This section traces a search for the pressure at which the density of Sn6As3I2Cl (C2/m) equals 5.78 g/cm³, within 0.01 g/cm³, based on PBE calculations performed in the unnamed plane-wave code. No settings other than 0, 0.5, 1 and 1.5 GPa were considered in the runs.

We begin at 1 GPa, where the calculation yields 5.71 g/cm³.

The current value is too low, and the physics offers a clear guide here: pressure raises the density. Following this, the search turns to 1.5 GPa, where the value is 5.78 g/cm³.

That result is close enough to the target, so no further runs are needed. In total the search took two runs.